Screening mercury-doped crystals by change in volume per atom

The task is to find, among 15 mercury-doped crystals, one with a change in volume per atom of 1.797 %, to within 0.200 %. Each candidate needs its own r2SCAN+rVV10 calculation in the unnamed plane-wave code.

For each candidate we already know the distance to the site's neighbours from previous calculations, as the table shows.

```
candidate    crystal structure                      defect  mean distance to neighbours (Å)
InAg6Sn                   Pmm2  Hg-doped, cell of 32 atoms                             3.01
LiNbO3                     R-3  Hg-doped, cell of 40 atoms                             2.43
GaIn5N6                   P31m  Hg-doped, cell of 36 atoms                             2.30
AlGa2In3N6                  Cm  Hg-doped, cell of 36 atoms                             2.25
Ba3Zn2Au2P4              P-3m1  Hg-doped, cell of 44 atoms                             2.67
AlAgS2                    P3m1  Hg-doped, cell of 36 atoms                             2.65
GaCuS2                   I-42d  Hg-doped, cell of 32 atoms                             2.59
AlGaIn2O6                   R3  Hg-doped, cell of 40 atoms                             2.23
In3CuAs2Te2              P-4m2  Hg-doped, cell of 32 atoms                             2.82
InS                       Pnnm  Hg-doped, cell of 32 atoms                             2.70
Mg2ZnSe2S               Cmc2_1  Hg-doped, cell of 48 atoms                             2.59
ZnS                     P6_3mc  Hg-doped, cell of 32 atoms                             2.50
Bi3SbTe5Se                  Cm  Hg-doped, cell of 40 atoms                             3.33
GeBi2Te4                  R-3m  Hg-doped, cell of 28 atoms                             3.34
SrAlGaS4                P4/nbm  Hg-doped, cell of 28 atoms                             2.50
```

For mercury-doped crystals, previous calculations show that distance to the site's neighbours and change in volume per atom mostly move in opposite directions. A larger distance to the site's neighbours thus points to a smaller change in volume per atom, and we choose accordingly. The search begins with Hg-doped AlGaIn2O6. The calculation yields a change in volume per atom of 3.391 %. Since the value exceeds the target, Hg-doped ZnS comes next, with a larger distance to the site's neighbours of 2.50 Å. It gives 1.791 %. That matches the target of 1.797 %, and the search ends after two runs.